Finding the pressure at which TiIr3 (Cu3Au type) reaches a target density

At which pressure does the density of TiIr3 (Cu3Au type) come to 18.632 g/cm³, within 0.020 g/cm³? Calculations with PBEsol, run in CP2K, are used to settle this. Calculations are limited to a fixed set of settings, namely 0, 2, 4, 6 and 8 GPa.

The initial run is made at 0 GPa and returns 18.419 g/cm³.
It is known that pressure raises the density. With the value so far too low, the workflow continues on the side this indicates and calculates 2 GPa, which yields 18.529 g/cm³.
A linear estimate based on the last two runs gives about 3.9 GPa, and the run at the nearest available setting, 4 GPa, results in 18.638 g/cm³.
The value is close enough to the target, and the workflow ends the search at this point.